We ask which of 10 films that contain silicon has a work function of 3.071 eV, within 0.040 eV. We compute the work function for one candidate at a time with r2SCAN+SOC in the unnamed plane-wave code.

For each candidate, the mean nearest-neighbour distance is known from previous calculations. These values are shown below.

| candidate | crystal structure | film | mean nearest-neighbour distance (Å) |
|---|---|---|---|
| Si6GeC(11-20) | R3m | 9.2 Å | 2.169 |
| Zr2WSi2(100) | P4/mbm | 6.7 Å | 2.588 |
| BaSi2(10-11) | P6/mmm | 17.3 Å | 2.704 |
| Ti2ReWSi2(10-10) | – | 8 Å, W at the surface | 2.490 |
| Ti2CoReSi2(10-10) | – | 8 Å, Co at the surface | 2.405 |
| PdPtSi2(010) | Pmc2_1 | 12.0 Å | 2.395 |
| TiRu2Si(110) | Heusler | 18.9 Å | 2.552 |
| TiReSi(10-10) | – | 8 Å, Re at the surface | 2.480 |
| Ti2ReMoSi2(10-10) | – | 8 Å, Mo at the surface | 2.481 |
| YCu2Si2(100) | I4/mmm | 5.9 Å | 2.462 |

The choice of candidates follows a trend in earlier results for films that contain silicon. There, a larger mean nearest-neighbour distance mostly comes with a smaller work function. Our first candidate, Si6GeC(11-20), yields 5.052 eV. The value lies above the target, so we move to a larger mean nearest-neighbour distance. Zr2WSi2(100) has 2.588 Å and gives 3.866 eV. Since the value is above the target, we try BaSi2(10-11), with a larger mean nearest-neighbour distance of 2.704 Å. This gives 3.074 eV. The search is complete after three runs, as this crystal meets the target within the tolerance.